# Finding the right pressure for a target lattice parameter a of NiPt3Si3Ge (Pm)

The question here: at what pressure does the lattice parameter a of NiPt3Si3Ge (Pm) reach 5.34 Å, within 0.01 Å? We answer it with PBEsol calculations in VASP. In this set of calculations, runs are possible at 0, 4, 8 and 16 GPa and nowhere in between.

Our first calculation is at 8 GPa, and it gives 5.39 Å.
The current value is too high. From physics, pressure usually shortens the lattice parameters, so the search moves on to 16 GPa. The result is 5.34 Å.
This lands close enough to 5.34 Å, and we stop.